For LiNbO3 (R3c) I looked for the share of Li replaced by Na that gives a volume per atom of 11.57 Å³, accepting a deviation of up to 0.07 Å³. The calculations were done with SevenNet-l3i5 in SevenNet. Runs are available only at 0, 25, 50, 75 and 100 %.

The first run, at 50 %, gives 11.98 Å³. That is too high, and one run does not tell me which direction to go, so I tried 100 % next. It gives 12.59 Å³.

A linear estimate from the last two points puts the target near 16 %. I ran the closest setting, 25 %, and got 11.55 Å³. That is within tolerance, so I stopped there.